## Reaching a wanted mean nearest-neighbour distance in Ga4InSb5 (R3m): a scan of the strain along [0001] under uniaxial stress

For Ga4InSb5 (R3m), the strain along [0001] under uniaxial stress is varied until the mean nearest-neighbour distance reaches 2.700 Å within 0.001 Å, with each run calculated by PET-OMat-S in UPET 0.3.1. The choice is limited to -1.5, -1, -0.5 and 0 %, because runs were possible only at these settings.

The search begins at −1.5 %, and the result there is 2.688 Å.

Up to this point the value was too low. It is known that stretching a crystal usually moves its atoms apart, so the search moved to −0.5 % and obtained 2.700 Å.

This is within the tolerance, so the search ended after two runs.